The biaxial strain in the (0001) plane needed for a target minimum direct gap in Si4SnC5 (P3m1)

This search looks for the biaxial strain in the (0001) plane at which the minimum direct gap of Si4SnC5 (P3m1) hits 2.266 eV to within 0.005 eV, using PBEsol as implemented in VASP 6.6.1. Only -0.75, 0, +0.75 and +1.5 % are available as settings for a run.

Our first setting is 0 %. It gives 2.313 eV. Too high, but one point says nothing about the direction. A second run at +1.5 % gives 2.369 eV. A linear estimate from the last two runs points to about -1.26 %. We run at the closest available setting, -0.75 %, and get 2.269 eV. That is within the tolerance, so the search ends here.